## Screening crystals of space group Cm for a target minimum direct gap

Our question: which of 10 crystals of space group Cm has a minimum direct gap of 3.2 eV, within 0.1 eV? We calculate the minimum direct gap for one candidate at a time, with PBE in VASP. The table below lists the volume per atom for each candidate. These values come from earlier calculations.

```
candidate  volume per atom (Å³)
InB2N3                     11.1
Si3Ge2C5                   11.2
Y5GaN6                     16.5
Al2WSnO8                   12.2
Lu2HfSiO7                  14.4
Al5InP6                    21.7
Zn2CdHgS4                  23.2
Al4GaBN6                   10.0
AlGaSbAs                   26.7
K4P3Br3                    42.4
```

Here a rule from crystals of space group Cm helps. As the volume per atom goes up, the minimum direct gap mostly goes down in these crystals. We choose accordingly.

Candidate one is Al2WSnO8, with a result of 2.1 eV. To bring the value up, the next candidate has a smaller volume per atom: Al4GaBN6 (10.0 Å³). The result is 3.5 eV. Draw a straight line through the last two results. It puts the target at a volume per atom of about 10.5 Å³. Of the candidates left, InB2N3 comes nearest, at 11.1 Å³. It gives 2.5 eV. The search is over, and it found no match. Keep in mind what the rule told us. The wanted volume per atom lies between 10.0 Å³ and 11.1 Å³. Every untried candidate falls outside this range. For reference, Al4GaBN6 gave the closest result, 3.5 eV.